We search for the pressure that brings the density of Co2Ir (CdI2 type) to 14.07 g/cm³ within 0.05 g/cm³, using MACE-MPA-0 in MACE. Runs are available at 0, 5, 10 and 20 GPa and at no other setting.

The first run, at 0 GPa, gives 13.79 g/cm³. With the value too low, the study turns to the side that the physics favours, because pressure raises the density. It runs 5 GPa and obtains 14.05 g/cm³. This is within the tolerance, so the search ends.